At which pressure does the density of Zn4TeS3 (Cm) come to 4.62 g/cm³, within 0.02 g/cm³? This is determined here with MACE-MPA-0 calculations carried out in MACE. For this question, the available settings are 0, 2, 4, 6 and 8 GPa. Runs at any setting in between cannot be made.

Starting at 0 GPa, the calculation returns 4.49 g/cm³. So far the value is too low. Since pressure raises the density, the next setting should lie on the side that corrects this, and 4 GPa was chosen. It gave 4.76 g/cm³. A straight line through the last two results reaches the target at about 1.9 GPa. The nearest available setting is 2 GPa, which gives 4.63 g/cm³. The value now agrees with the target of 4.62 g/cm³ within the tolerance, and the search is complete after three runs.

The runs discussed so far are summarised in the table below, which keeps the order in which they were performed.

| pressure (GPa) | density (g/cm³) |
|---|---|
| 0 | 4.49 |
| 4 | 4.76 |
| 2 | 4.63 |